The question is which strain along [0001] under uniaxial stress brings the band gap of BaCl2 (P-62m) to 4.298 eV, within 0.009 eV. Each run uses PBEsol in FLEUR. Only the settings -3, -2, -1 and 0 % are available for runs.

A first calculation at −3 % yields 4.237 eV. The first run used the extreme setting and gave a value that is too low, so only settings on one side remain. The next is −1 %, which gives 4.358 eV. On a straight line through the last two points, the target lies at about −2.0 %. A run at the nearest setting, −2 %, gives 4.298 eV. The result lies within tolerance, and the search is complete after three runs.